**Tuning the mean nearest-neighbour distance of Ti5Al2C3 (R-3m) by strain along [1-100] under uniaxial stress**

For Ti5Al2C3 (R-3m), we seek the strain along [1-100] under uniaxial stress giving a mean nearest-neighbour distance of 2.2445 Å, with a tolerance of 0.0004 Å, from PBEsol calculations carried out in VASP 6.6.1. Calculations are available only at -1, 0, +1 and +2 %.

We begin at 0 %, which gives 2.2427 Å. The value so far is too low. Since stretching a crystal usually moves its atoms apart, the next run used +1 %, which gave 2.2437 Å. A straight line through the two most recent points meets the target near +1.8 %. The run at +2 %, the nearest possible setting, yields 2.2447 Å. This result lies within the tolerance, which ends the search after three runs.

The runs described above are listed below in the order in which they were made.

```
strain (%)  mean nearest-neighbour distance (Å)
0                                        2.2427
1                                        2.2437
2                                        2.2447
```